A crystal with a chosen Debye temperature among crystals of space group Cm that contain tin

The task in this entry is to find, among 10 crystals of space group Cm that contain tin, one whose Debye temperature is 274.7 K within 6.0 K. Each candidate is calculated separately with SevenNet-0 in SevenNet 0.13.0.

I list the candidates with their mean atomic mass, which is known in advance.

```json
[
  {"candidate": "Cu3Ag6Pd3Sn4", "mean atomic mass (u)": 102.0},
  {"candidate": "Ge3SnPb3C", "mean atomic mass (u)": 121.3},
  {"candidate": "Si7Ge4Sn", "mean atomic mass (u)": 50.5},
  {"candidate": "Si5Ge3Sn2", "mean atomic mass (u)": 59.6},
  {"candidate": "NaSn2HO5", "mean atomic mass (u)": 37.9},
  {"candidate": "Hf2Sn2SeS7", "mean atomic mass (u)": 74.8},
  {"candidate": "Si3GeSn6", "mean atomic mass (u)": 86.9},
  {"candidate": "Si4Ge5Sn", "mean atomic mass (u)": 59.4},
  {"candidate": "Ge11Sn", "mean atomic mass (u)": 76.5},
  {"candidate": "Si2Ge2Sn", "mean atomic mass (u)": 64.0}
]
```

I choose candidates with the help of earlier results for crystals of space group Cm that contain tin: in these, the mean atomic mass and the Debye temperature mostly move in opposite directions, so a higher mean atomic mass points to a lower Debye temperature.

Beginning with Si3GeSn6, I get 191.3 K. The value falls short of the target. Next comes Si4Ge5Sn, with a lower mean atomic mass of 59.4 u, and it gives 278.5 K. This crystal fits 274.7 K, and it ends the search after two runs.